Which biaxial strain in the (0001) plane yields the wanted density in GaCuS2 (P3m1)

At what biaxial strain in the (0001) plane does the density of GaCuS2 (P3m1) reach 4.36 g/cm³, within 0.01 g/cm³? Calculations with PBEsol in GPAW answer this. Calculations can be done for -3, -2, -1 and 0 % and for no other setting.

The first run, at −3 %, gives 4.55 g/cm³. So far the result is too high. We know that stretching a crystal usually lowers its density. That points to −1 %, which gives 4.42 g/cm³. A straight line through the last two runs reaches the target near −0.1 %. The nearest available setting is 0 %, which gives 4.36 g/cm³. That is within the tolerance, so no further run is needed. Total: three runs.